There are 12 crystals that contain tantalum to choose from. We want one with a longitudinal speed of sound of 4.496 km/s, give or take 0.080 km/s. Each candidate is calculated in turn with PET-OMat-S in UPET 0.3.1.

The table below gives the mean atomic mass of each candidate, which is known in advance.

| candidate | structure | mean atomic mass (u) |
|---|---|---|
| TaAlPt | half-Heusler | 134.34 |
| TaW2Si6 | C2/m | 79.68 |
| Ti2TaNbSi8 | Pmm2 | 49.52 |
| TiTaSi | P3_212 | 85.63 |
| TiTa8NbMo2 | P-1 | 148.36 |
| TaAl12 | Im-3 | 38.83 |
| TaCoRhIr | Pmmm | 133.75 |
| TaIrGe | half-Heusler | 148.60 |
| Ta2W2CN3 | Imm2 | 97.95 |
| TaNbO4 | P-42_1m | 56.31 |
| TiTaCo6 | P4/mmm | 72.80 |
| TaCoRhRu | Pmmm | 110.97 |

For crystals that contain tantalum, earlier results point one way. When the mean atomic mass is higher, the longitudinal speed of sound is mostly lower. That helps decide which candidate to try.

For TaAl12, the first candidate, the longitudinal speed of sound is 5.910 km/s. The result is above the target. We turn to a crystal with a higher mean atomic mass: Ta2W2CN3, at 97.95 u. Its result is 6.425 km/s. The result for Ta2W2CN3 moved away from the target, against the rule of thumb. So the mean atomic mass is not all that counts. The search goes on. To bring the value down, we need a higher mean atomic mass. TaIrGe has 148.60 u and gives 4.510 km/s. The result is within the tolerance of the target value. This crystal is the answer.